Which of 12 crystals with the spinel structure has a minimum direct gap of 4.1 eV, within 0.1 eV? This is found by calculations with r2SCAN in GPAW, one candidate at a time.

The mean atomic mass of each candidate is available beforehand. It is shown here.

\begin{tabular}{lr}
\hline
candidate & mean atomic mass (u) \\
\hline
Y2CdSe4 & 87 \\
Mg2GeO4 & 26 \\
CaY2Se4 & 76 \\
Sc2CdS4 & 47 \\
MnGa2O4 & 37 \\
MgAl2S4 & 30 \\
CaAl2S4 & 32 \\
MgGa2O4 & 33 \\
MgSc2S4 & 35 \\
Y2CdS4 & 60 \\
ZnAl2O4 & 26 \\
ZnRh2O4 & 48 \\
\hline
\end{tabular}

Among crystals with the spinel structure, a higher mean atomic mass has mostly been found together with a smaller minimum direct gap. The choice of candidates is guided by this.

The first candidate is Sc2CdS4. Its minimum direct gap comes out as 1.4 eV. The value is too low. The next candidate, Mg2GeO4, has a lower mean atomic mass (26 u). For it, 4.1 eV is obtained. The crystal sought has therefore been found.